Using SevenNet at the SevenNet-l3i5 level, we calculate the formation energy of 14 crystals that contain phosphorus one at a time until a value of -2.17 eV/atom, within 0.07 eV/atom, is found. For each candidate, the volume per atom is already available from earlier calculations and is reported below.

```
candidate,volume per atom (Å³)
GaPO4 (I-4),15.61
GaIn5Sb4AsP (Cm),32.39
Li4Fe3MoP4 (Amm2),14.18
Ba2VPN4 (P4mm),15.51
Al8SbAs3P4 (R3m),22.82
ZrCoP (P-62m),14.27
InPN2O (Cm),13.72
AlGaIn4As4P2 (P1),26.53
Al4In4SbAs3P4 (Cm),25.70
NbSb2PO10 (Pm),14.48
Al2AsP (P3m1),22.04
Al2AsP (Ima2),22.01
KInBP2HO9 (P-1),12.61
AlGa4SbAs2P2 (Cm),23.55
```

The choice of candidates is guided by the observation, from earlier results for crystals that contain phosphorus, that a larger volume per atom tends to coincide with a higher formation energy. The search starts with ZrCoP, yielding -1.08 eV/atom. The result is above the target, so KInBP2HO9, with a smaller volume per atom of 12.61 Å³, is calculated next and gives -2.12 eV/atom. Agreement with -2.17 eV/atom is achieved within the tolerance, identifying this crystal as the one sought.